**Searching crystals of two elements for a wanted maximum zone-centre phonon frequency without LO shift**

The aim is to find, among 11 crystals of two elements, a crystal whose maximum zone-centre phonon frequency without LO shift is 820 cm⁻¹ within 30 cm⁻¹. We calculate one candidate after another, using WC in SIESTA 5.4.2.

The following table summarises what earlier calculations tell us about the volume per atom of each candidate.

| candidate | structure | volume per atom (Å³) |
|---|---|---|
| SiO2 | rutile | 7.92 |
| GeO2 | rutile | 9.70 |
| AgAu3 | Cu3Au type | 16.98 |
| GaIn3 | Cmmm | 24.18 |
| Cu3Se2 | P4mm | 16.29 |
| MgF2 | rutile | 11.14 |
| BaSi2 | P4_332 | 25.04 |
| Ag3Sn | Cu3Au type | 18.48 |
| SnO2 | rutile | 12.58 |
| TiO2 | rutile | 10.39 |
| Al3Sn | C2/m | 19.60 |

For crystals of two elements, earlier results suggest that the maximum zone-centre phonon frequency without LO shift is mostly lower where the volume per atom is larger. We let this guide the search. For the first candidate, Ag3Sn, the calculation gives 161 cm⁻¹. That is too low, so next comes a crystal with a smaller volume per atom: SiO2, whose volume per atom is 7.92 Å³. It gives 930 cm⁻¹. The straight line through the last two results meets the target at a volume per atom of about 9.43 Å³, so GeO2, with 9.70 Å³, comes next. It gives 802 cm⁻¹. Its value matches the target of 820 cm⁻¹ within the tolerance, so this is the crystal the search was meant to find.